# Finding the biaxial strain in its plane that gives NbSe2 (single layer) a target work function

Target: a work function of 5.54 eV for NbSe2 (single layer), within 0.01 eV. Setting varied: biaxial strain in its plane. Each run is calculated with PBEsol in SIESTA 5.4.2. Calculations can be performed at -2.4, -1.2, 0, +1.2 and +2.4 % only.

The search starts at 0 %, where the result is 5.62 eV.

With one result too high and no direction known, the next run goes to -2.4 %. It gives 5.54 eV. That lies within the tolerance, which ends the search.